The question is this. At which uniaxial strain along z does the shortest interatomic distance of HgTe (zinc blende) reach 2.875 Å, within 0.001 Å? We answer it with calculations using r2SCAN in the unnamed code. Only a fixed set of settings can be run: 0, +0.5, +1, +1.5, +2, +2.5 and +3 %.

At 0 %, the starting point, the value comes out as 2.846 Å. Here the result is too low. Since stretching a crystal usually moves its atoms apart, we can tell where to look rather than guess. The next run uses +1 %, and it yields 2.856 Å. From the last two points, a straight line predicts the target at roughly +2.90 %. At +3 %, the nearest available setting, we get 2.875 Å. This is within the tolerance of the target, so the search ends after three runs.